The aim was to find the biaxial strain in the (001) plane at which the band gap of SnO2 (rutile) reached 1.851 eV within 0.020 eV. This was determined from r2SCAN calculations in VASP 6.6.1. The grid of settings comprised -2.4, -1.6, -0.8 and 0 % only.

At 0 %, the initial calculation yielded 1.714 eV. Since the result from the extreme setting used first was too low, all remaining candidates lay on one side of it. The run with −1.6 % followed and yielded 1.887 eV. Since the results at −1.6 % and 0 % bracketed the target, −0.8 % was chosen next and gave 1.800 eV. Although the target of 1.851 eV fell between the results of the adjacent settings −1.6 % and −0.8 %, neither was within the tolerance. The nearest result was 1.887 eV, obtained with −1.6 %. Interpolating linearly gave an estimate of about −1.27 % for the target.